At which pressure does the density of LuPb2AsO6 (P4/mmm) come to 10.5 g/cm³, within 0.1 g/cm³? This is determined by calculations with r2SCAN in VASP. The available settings are limited to 0, 5, 10, 15 and 20 GPa, and no runs are possible in between.

The initial calculation is made at 15 GPa and returns 10.2 g/cm³.

The result so far is too low, and pressure raises the density. On that basis the search continues with 20 GPa, which returns 10.4 g/cm³. This is within tolerance of the target, and the search ends.